Picking a crystal by its longitudinal speed of sound from crystals that contain tin

To find which of 13 crystals that contain tin has a longitudinal speed of sound of 7.8 km/s, within 0.2 km/s, we run r2SCAN+rVV10 calculations in VASP 6.6.1 on one candidate at a time.

Each candidate's mean atomic mass is already available:

| candidate | structure | mean atomic mass (u) |
|---|---|---|
| SnSe | rock salt | 98.8 |
| SnS2 | I-42d | 60.9 |
| Sn3Te2Se | P-3m1 | 115.1 |
| SnSb | rock salt | 120.2 |
| Zr3SnO8 | R-3 | 43.4 |
| Si7Sn | I-42m | 39.4 |
| Mg2Sn | antifluorite | 55.8 |
| SnS | NiAs type | 75.4 |
| SnS | Pnma | 75.4 |
| ZrSnO4 | P2_1/c | 45.7 |
| SnS2 | Fd-3m | 60.9 |
| ZrSn3O8 | R-3 | 47.9 |
| MgSnSe2 | P4/mmm | 75.2 |

We can use a trend from earlier results: in crystals that contain tin, a higher mean atomic mass usually comes with a lower longitudinal speed of sound.

The first candidate is SnSe, with a longitudinal speed of sound of 4.1 km/s. That is too low, so the next crystal should have a lower mean atomic mass: ZrSnO4, with 45.7 u. It gives 7.6 km/s. So this is the crystal we wanted, found after two runs.